### Finding the share of S replaced by Cl that gives ZnCu2GeS4 (I-42m) a chosen lattice parameter c

Using r2SCAN in the unnamed plane-wave code, I searched for the share of S replaced by Cl at which ZnCu2GeS4 (I-42m) has a lattice parameter c of 10.627 Å, with a tolerance of 0.008 Å. The calculations were limited to the settings 0, 3.12, 5 and 12.5 %. Any answer therefore refers to one of these values rather than to a point in between.

The search began with a run at 5 %, giving 10.676 Å. This is too high, and one run does not show which way to go, so a second run was made at 12.5 %. It gives 10.779 Å. A linear estimate from the last two runs puts the target at roughly 1.4 %, so the next run was at 0 %, the closest setting available. It gives 10.624 Å. The run at 0 % gives 10.624 Å, close enough to 10.627 Å, and the search stopped here after three runs.